At which strain along [001] under uniaxial stress does the minimum direct gap of AlGa4InN6 (Cmmm) reach 2.35 eV, within 0.01 eV? Calculations with evGW0@r2SCAN in VASP are used to answer this question. All structures entered the calculations already relaxed, the relaxation having been done with HSE06. Calculations are available only at the following settings: -1.6, -0.8, 0, +0.8 and +1.6 %.

The first run, at 0 %, gives 2.48 eV.

The value exceeds the target. Since one point alone gives no direction, a further run follows at -1.6 %, yielding 2.35 eV.

This meets the target within the tolerance, and two runs were needed in all.